The effective hole mass of crystals of two elements: looking for a match

The task is to find, among 13 crystals of two elements, a crystal with an effective hole mass of 4.38 mₑ give or take 0.10 mₑ. We work through the candidates one by one, using HSE06+D3 in VASP. Earlier calculations give us a starting point: the band gap of each candidate, shown in the table below.

```
candidate         band gap (eV)
GeI3 (R-3)                2.893
CO2 (Pnma)                8.371
Te2C (P4_2/mnm)           1.665
HgF (I4/mmm)              2.506
GaSe (P-6m2)              1.909
InS (R-3m)                1.726
Bi2Te3 (R3m)              0.710
SnS2 (P6_3mc)             2.354
CO2 (Cmce)                8.332
SiS2 (P2_1/c)             4.319
HfS2 (CdI2 type)          1.972
HgI (I4/mmm)              2.561
PbO (Pbcm)                3.063
```

Earlier results for crystals of two elements show that those with a larger band gap mostly have a larger effective hole mass as well. We use this to guide the choice among the candidates.

We begin with HgF, which gives 2.73 mₑ. Too low. The next candidate should have a larger band gap, so we pick PbO, with 3.063 eV, and get 4.32 mₑ. With that, this crystal meets the target of 4.38 mₑ, and no further candidates need checking.